Among 8 crystals of space group R3, one is sought with a band gap of 5.3 eV, within 0.1 eV. Since each band gap must be calculated with SCAN in VASP 6.6.1, the candidates are taken one by one. The crystal structures had been relaxed with PBE before these calculations. The mean atomic mass is already known for each candidate and is listed below.

| candidate | mean atomic mass (u) |
|---|---|
| Al3GaO6 | 24.7 |
| Y2ScInO6 | 43.4 |
| LaRuBi2O6 | 75.4 |
| ScGa2InO6 | 39.5 |
| Li2ZrMoO6 | 29.7 |
| Li2TiMoO6 | 25.4 |
| ScGaIn2O6 | 44.0 |
| Li2HfMoO6 | 38.4 |

The choice is guided by earlier results for crystals of space group R3, which show that those with a higher mean atomic mass mostly have a smaller band gap. The search opens with LaRuBi2O6. Its band gap is 0.0 eV. This is too low, so a crystal with a lower mean atomic mass is chosen next: Al3GaO6, with a mean atomic mass of 24.7 u. It gives 5.3 eV. The result falls within the tolerance, and the search among the crystals stops here after two runs.